# Exercise: the biaxial strain in its plane that gives IrO2 (single layer) a chosen maximum zone-centre phonon frequency without LO shift

Problem: for IrO2 (single layer), which biaxial strain in its plane brings the maximum zone-centre phonon frequency without LO shift to 548.8 cm⁻¹ within 1.0 cm⁻¹? Each trial is an r2SCAN calculation in VASP. The available settings are limited to 0, +0.5, +1 and +2 %.

The first run, at 0 %, gives 561.8 cm⁻¹. Result of the first run: too high, at the end of the range. Hence the search continues on the one remaining side, with +1 %, which gives 548.8 cm⁻¹. This lies within the tolerance, so the search ends after two runs.